### A search over crystals that contain lead for a given effective electron mass

Among 8 crystals that contain lead, I looked for one with an effective electron mass of 0.29 mₑ to within 0.03 mₑ. The calculations were done with WC in Quantum ESPRESSO 7.5, one candidate at a time. The crystal structures were relaxed beforehand with a different method, PBE.

From earlier calculations, the band gap of each candidate is already known. Here they are:

```
candidate	band gap (eV)
HfAl2PbO6 (Imm2)	3.1
Ba2TiPbO6 (Amm2)	0.5
MnHgPb2O4 (P4/mmm)	0.3
CdPbTe2 (P3m1)	0.4
Ba2TiPbO6 (Fm-3m)	1.3
Si5PbN8 (R-3m)	0.8
HfGePb2N4 (Cm)	1.8
Pb3SeS2 (I4/mmm)	0.3
```

The choice was guided by earlier results for crystals that contain lead, where those with a larger band gap mostly had a larger effective electron mass.

The first calculation, for Ba2TiPbO6 (Fm-3m), gave 0.36 mₑ. That is too high, so the next candidate has a smaller band gap: Si5PbN8, with 0.8 eV. It gave 0.29 mₑ. That matches the target of 0.29 mₑ within the tolerance, so this is the crystal I was looking for. It took two runs to find it.